Matching a wanted volume per atom within crystals with the zinc-blende structure

Which of 12 crystals with the zinc-blende structure has a volume per atom of 22.596 Å³, within 0.900 Å³? The volume per atom is computed one candidate at a time with r2SCAN+D3(BJ) in VASP 6.6.1.

Candidates and their known mean atomic mass:

| candidate | mean atomic mass (u) |
|---|---|
| GaAs | 72 |
| SiC | 20 |
| HgS | 116 |
| ZnS | 49 |
| GaP | 50 |
| HgI | 164 |
| BP | 21 |
| HgTe | 164 |
| CdS | 72 |
| AlP | 29 |
| InP | 73 |
| CuSe | 71 |

The choice uses a trend from earlier results for crystals with the zinc-blende structure: where the mean atomic mass is higher, the volume per atom is mostly larger too. Starting with BP: 11.493 Å³. Fell short. Next, InP, whose mean atomic mass is higher at 73 u, gives 25.377 Å³. By a linear estimate the target needs a mean atomic mass of about 63 u. I ran CuSe (71 u), the nearest remaining, and got 19.772 Å³. Too low. A higher mean atomic mass should help, so the next candidate is GaAs, with a mean atomic mass of 72 u. It gives 22.433 Å³. It matches 22.596 Å³, which ends the search after four runs.